For 14 crystals that contain magnesium, the question is which one has an effective electron mass of 0.296 mₑ, give or take 0.010 mₑ. The effective electron mass of each candidate is calculated in turn with PBEsol in VASP. All structures were first relaxed with PBE, and these relaxed structures were used here.

Each candidate's minimum direct gap comes from earlier calculations and is shown in the following table.

```
candidate,structure,minimum direct gap (eV)
MgZnSi2O6,R3,4.358
Mg2SiSnN4,I-4,2.269
Mg2SiO4,spinel,4.661
MgPbSeS,P3m1,1.127
MgZnCdO3,P3m1,0.444
MgZnSe2,R3m,1.429
MgHf2ZnO6,R3,4.271
MgZnSn2O6,R3,1.882
MgSiO3,C2/m,4.636
Mg2GeSnO6,R3,3.035
MgZnSi4O10,Amm2,4.211
MgS,P6_3mc,3.206
MgZnGe2O6,R3,2.762
MgZn3CdTe5,R3m,0.750
```

Within crystals that contain magnesium, earlier results point to a larger effective electron mass for those with a larger minimum direct gap, in most cases. This serves as a guide in the search.

For MgZnGe2O6, the first candidate, the result is 0.261 mₑ. The result falls short of the target. Moving to a larger minimum direct gap, the next candidate is Mg2GeSnO6 (3.035 eV), which gives 0.295 mₑ. This crystal is the one that was looked for, found after two runs.